## Search over biaxial strain in the (001) plane for a wanted strain normal to the plane of PbF2 (fluorite)

Runs with PBE in Quantum ESPRESSO were made to find the biaxial strain in the (001) plane at which PbF2 (fluorite) had a strain normal to the plane of 2.3 %, within 0.2 %. Calculations could be carried out only at -2.4, -1.2, +1.2 and +2.4 %.

A first calculation was made at +2.4 %. The result was −2.2 %. The current value was too low, and a crystal that is stretched in a plane usually gets thinner across it. Accordingly, −1.2 % was chosen as the next setting. Its run gave 1.2 %. A linear estimate from the last two runs put the target at about −2.4 %, so the next run was made at the nearest available setting, −2.4 %. It gave 2.4 %. This value was accepted as within the tolerance, which ended the search.